**Adjusting biaxial strain in the (001) plane to reach a target strain normal to the plane in Na2CaOF2 (P4/mmm)**

The aim of this series is to determine at which biaxial strain in the (001) plane the strain normal to the plane of Na2CaOF2 (P4/mmm) reaches -0.322 %, within 0.030 %. Calculations with PBEsol in Quantum ESPRESSO are used to answer this. Runs are possible at -1, -0.5, +0.5 and +1 % and at no other settings.

The initial run was made at -0.5 % and produced 0.175 %.

Because a crystal that is stretched in a plane usually gets thinner across it, a value that is too high indicates which side of the range to pursue. The run at +1 % was chosen on that basis and yields -0.337 %. This lies within the tolerance of the target, and the search is concluded after two runs.